## Searching films with (010) faces for a target ionisation energy

This search covered 9 films with (010) faces and sought an ionisation energy of 4.977 eV, within 0.040 eV. Each candidate was calculated individually with PBEsol+D3 using GPAW. Prior to these calculations, the structures were relaxed with PBE. The following table lists the candidates together with their band gap, taken from earlier calculations.

```
candidate	crystal structure	film	band gap (eV)
AlGa3As2P2(010)	Cm	9.9 Å	0.885
LiBC5(010)	Amm2	11.5 Å	0.280
Zn3CdHg2Se6(010)	Cm	19.0 Å	0.590
GaIn4As5(010)	Imm2	10.8 Å	0.600
Sb4Te3Se3(010)	C2/m	6.2 Å	0.200
SnSiO4(010)	Cmmm	6.5 Å	1.547
GaIn2AsP2(010)	Imm2	8.3 Å	0.919
CaMgC4(010)	Cm	5.5 Å	2.410
Ga2Te3(010)	Cc	12.9 Å	0.580
```

The selection relied on a trend observed earlier for films with (010) faces: where the band gap was larger, the ionisation energy was mostly higher as well.

The calculation for Sb4Te3Se3(010), the first candidate, yielded 4.663 eV. To raise the result, we selected Ga2Te3(010), whose band gap of 0.580 eV was larger, and obtained 4.960 eV. This crystal was therefore identified as the one sought, and the search ended after two runs.